### PtSe2 (CdI2 type): finding the right strain along [1-100] under uniaxial stress for a target Fermi velocity

At which strain along [1-100] under uniaxial stress does the Fermi velocity of PtSe2 (CdI2 type) come to 4.573 ×10⁵ m/s, give or take 0.004 ×10⁵ m/s? We answer this with PBE+D3(BJ) runs in VASP. The available settings are limited to -3, -2, -1 and 0 %, and the answer must be sought among these.

We started at 0 % and got 4.602 ×10⁵ m/s. Since the first run already used an extreme setting and its value was too high, the search can only move one way. -1 % is next and gives 4.572 ×10⁵ m/s. Close enough to 4.573 ×10⁵ m/s, so we're done. If we interpolate between the runs, the exact value of 4.573 ×10⁵ m/s falls at about -0.97 %.